We seek the pressure for which the density of NaAu2 (cubic Laves) equals 11.725 g/cm³ within 0.060 g/cm³. The calculations are done with PBE using CP2K. The set of possible settings was limited to 0, 2.5, 5, 7.5 and 10 GPa.

A first calculation at 0 GPa returns 11.083 g/cm³. The result so far is too low. It is known that pressure raises the density. The next run therefore uses 5 GPa. It gives 11.731 g/cm³. The result is within the tolerance. No further runs are needed.